The task is to find, among 11 crystals of three elements, a crystal whose mean nearest-neighbour distance is 2.871 Å within 0.040 Å. Each candidate is calculated in turn with r2SCAN, using VASP.

The following table gives the known mean atomic mass for every candidate.

\begin{tabular}{lr}
\hline
candidate & mean atomic mass (u) \\
\hline
SnSiO4 (P-3m1) & 35 \\
BaSrF4 (P4/nmm) & 50 \\
TiPbS3 (cubic perovskite) & 70 \\
NbSiC2 (R3m) & 36 \\
CsBiF6 (R-3) & 57 \\
Mg2SeS (C2/c) & 40 \\
Pb8Se5S3 (Pmmm) & 134 \\
K2TeBr6 (P4/mnc) & 76 \\
AgAu2Sn (Heusler) & 155 \\
ZrTiO4 (Cmmm) & 34 \\
ScInS2 (R-3m) & 56 \\
\hline
\end{tabular}

Among crystals of three elements, a higher mean atomic mass mostly goes with a larger mean nearest-neighbour distance, as earlier results show. The search uses this to pick candidates. We start with NbSiC2 and obtain 1.960 Å. The value falls short of the target. A crystal with a higher mean atomic mass is next, Pb8Se5S3 with 134 u, and it gives 3.035 Å. Above the target: the next choice is K2TeBr6, with a lower mean atomic mass of 76 u, giving 2.880 Å. The match is within the tolerance, so the search over crystals is complete.